Using VASP with PBE, we search for the biaxial strain in the (110) plane that brings the volume per atom of GaInSb2 (P-4m2) to 31.6 Å³ within 0.1 Å³. The accessible settings are restricted to -4.5, -3, -1.5 and 0 %.

Starting at -1.5 % gives 32.7 Å³. With the value too high, the next step follows from physics: stretching a crystal usually gives it more volume. Hence -3 %, giving 32.1 Å³.

Linear estimation puts the target at about -4.2 %. The nearest setting available is -4.5 %, giving 31.6 Å³. With this result within tolerance, the search for 31.6 Å³ ends.